At which biaxial strain in the (100) plane does the mean nearest-neighbour distance of Bi3SbTe5Se (Cm) reach 3.0285 Å, within 0.0010 Å? PET-OMat-S+D3(BJ) calculations in UPET 0.3.1 answer this. Calculations are limited to the settings -1, 0, +1 and +2 %.

The run at 0 % comes first and returns 3.0135 Å.

The current result is too low. Because stretching a crystal usually moves its atoms apart, the step goes to +2 %. It gives 3.0283 Å. That meets the target 3.0285 Å within the tolerance. Search complete after two runs.